Task: pick out, from 11 crystals of space group Pm that contain nitrogen, one with a band gap of 0.401 eV (within 0.090 eV). The band gap comes from PBEsol runs in SIESTA, one crystal per run. Structural relaxation was done first, with r2SCAN, not with the method used for the values here.

The mean atomic mass is already known for every candidate. It is listed below.

```
candidate,mean atomic mass (u)
Al2Ga4In2As5N3,61.2
La2In2N3F3,60.6
Ta2NbCN2,82.5
Sc3AlN4,27.2
AlIn3N4,53.4
In3BN4,51.4
Ga3AlN4,36.5
Al5GaIn2As5N3,53.2
Al2Ga3InN6,38.5
Zn6WMoN8,49.0
TaNb3P3N,70.8
```

Earlier work on crystals of space group Pm that contain nitrogen helps here. In those crystals, the band gap mostly falls as the mean atomic mass rises. So we pick candidates accordingly.

The first candidate is TaNb3P3N. Its band gap comes out at 0.000 eV.

Too low. The next candidate should have a lower mean atomic mass. We take Al2Ga4In2As5N3 (61.2 u), which gives 0.000 eV.

The value falls short. We choose AlIn3N4 next, since its mean atomic mass, 53.4 u, is lower. It gives 0.442 eV.

This is the crystal we were looking for.